**Finding the biaxial strain in the (100) plane that gives Li2AgAuPd2O4 (Pmm2) a wanted density**

We want to find the biaxial strain in the (100) plane at which Li2AgAuPd2O4 (Pmm2) attains a density of 7.55 g/cm³, to within 0.02 g/cm³. This is done with a series of calculations using PBE in VASP. For this question we are restricted to runs at -1, 0, +1 and +2 %.

A first calculation at 0 % returns 7.69 g/cm³. The result up to this point is too high. It is known that stretching a crystal usually lowers its density, so the setting has to be shifted accordingly, and with +1 % the calculation gives 7.59 g/cm³.

The direction was correct but the step not large enough, so we continue to +2 %, which gives 7.48 g/cm³. Although the target of 7.55 g/cm³ lies between the results for +1 % and +2 %, which are neighbours among the available settings, neither result is within the tolerance, so no setting meets the requirement. The nearest is +1 %, giving 7.59 g/cm³. Interpolating linearly between the two suggests that the target would be reached at roughly +1.4 %.